The question is at which biaxial strain in the (001) plane the band gap of CuAg2C3S3N3 (Cm) reaches 2.323 eV, within 0.008 eV. It is answered by calculations with r2SCAN in the unnamed code. At settings other than 0, +1.2, +2.4 and +3.6 %, no runs could be done.

Starting at 0 %, one obtains 2.377 eV. The first run was made at one end of the available range of settings, and its value was too high. Only settings on one side therefore remain, and the next run, at +2.4 %, gives 2.269 eV. Drawing a straight line through the two most recent results gives an estimate of about +1.2 %. At the nearest available setting, +1.2 %, the value is 2.322 eV. This result is close enough to the target of 2.323 eV, so the search stops here, after three runs in total.